The question here is at which share of Al replaced by In the lattice parameter a of Al4Sb3As (P-43m) reaches 6.227 Å, within 0.020 Å. We answer it with PET-OMAD-S+D3(BJ) calculations in UPET. For this question the available settings are 0, 25, 50, 75 and 100 %. Intermediate values cannot be run.

We start at 100 % and obtain 6.337 Å.

Because the first run already sat at the end of the range and came out too high, every remaining setting lies on one side of it. We therefore continued with 50 % and obtained 6.148 Å.

Drawing a straight line through the last two results, we expect the target at about 71 %. The nearest setting we can use is 75 %, and it gives 6.239 Å.

That is close enough to the target of 6.227 Å, and the search stops after three runs.